The goal is a mean nearest-neighbour distance of 2.4261 Å, within 0.0010 Å, for Al2Co (P-3m1), and the setting we vary is the pressure. All runs use PBEsol in VASP 6.6.1. The settings open to us are 0, 2, 4 and 8 GPa, and no runs are possible in between.

The search begins at 2 GPa, where the value is 2.4187 Å. Our current value is too low. Physics points the way here: pressure usually brings the atoms closer together. Following that, we moved to 0 GPa and obtained 2.4267 Å. That is close enough to the target of 2.4261 Å, and no further runs are needed. By interpolation between the runs, exactly 2.4261 Å corresponds to about 0.15 GPa.